### Which of the sheets that contain iodine has the wanted electron affinity?

We want to find, among 10 sheets that contain iodine, a crystal with an electron affinity of 1.69 eV, allowing 0.10 eV either way. The electron affinity is calculated one candidate after another with PBEsol in VASP 6.6.1. From earlier calculations we have the band gap for each candidate. These values are shown below.

```
candidate   band gap (eV)
LiIO4                2.55
BaSrI2F2             4.34
RbI                  4.00
CuTe2I               0.95
MgCdI4               2.29
Na2ReI3Br3           0.88
CaMg2I6              3.58
CdGeI4               1.93
GePb3I8              2.23
BiI3                 2.57
```

For sheets that contain iodine, earlier results indicate that band gap and electron affinity mostly run against each other. A larger band gap tends to mean a smaller value of electron affinity, and we let this steer the search.

The first candidate is Na2ReI3Br3, and its electron affinity comes out as 5.15 eV. We are above the target and therefore move to a larger band gap. For RbI, at 4.00 eV, we find 1.65 eV. This is the crystal we were looking for, and it took two runs to find it.